This section searches for the biaxial strain in the (001) plane that gives Sr2MgIrO6 (Fm-3m) a maximum atomic spin moment of 0.652 μB, with a tolerance of 0.004 μB. All runs use PBE, as implemented in the unnamed plane-wave code. The available settings are limited to -3.6, -2.4, -1.2 and 0 %.

The first run, at 0 %, gives 0.710 μB.

Settings on only one side remain after the first run, at an extreme setting, returned a value that is too high. Running -1.2 % next gives 0.665 μB.

The change was in the right direction, though too small, so -2.4 % is tried next, with 0.652 μB.

The target value 0.652 μB is reached within the tolerance, which ends the search.